# Finding the wanted electron affinity among films with (110) faces

Goal: among 9 films with (110) faces, one with an electron affinity of 4.194 eV, within 0.100 eV. The electron affinity is calculated per candidate with HSE06@PBE in GPAW 26.7.0. Before the calculations, each structure was relaxed using PBEsol.

Known values of the band gap from earlier calculations are given for all candidates in the table below.

| candidate | crystal structure | film | band gap (eV) |
|---|---|---|---|
| BaO(110) | rock salt | 5.9 Å | 2.30 |
| GaSb(110) | zinc blende | 17.3 Å | 0.95 |
| Cd2SeS(110) | – | 9 Å, S at the surface | 2.19 |
| Li3Sb(110) | Fm-3m | 6.9 Å | 1.15 |
| Na2HF(110) | P4/mmm | 4.7 Å | 4.74 |
| CsBr(110) | CsCl type | 9.0 Å | 4.95 |
| ZnTe(110) | zinc blende | 6.4 Å | 2.21 |
| Ta2O5(110) | Cmmm | 11.1 Å | 4.24 |
| ZnCd2Te3(110) | Cmc2_1 | 4.4 Å | 3.17 |

Among films with (110) faces, a larger band gap has mostly gone with a smaller electron affinity in earlier results. The search uses this to choose candidates.

First we calculate Ta2O5(110): the electron affinity is 3.486 eV.

The value is too low. ZnCd2Te3(110), with a smaller band gap of 3.17 eV, comes next and gives 2.940 eV.

ZnCd2Te3(110) went the wrong way relative to the target. The band gap does not tell the whole story, so the search continues. Since the value is below the target, the next choice is Cd2SeS(110), whose band gap is smaller at 2.19 eV. The result is 4.233 eV.

The search ends with this crystal, which meets the target after three runs.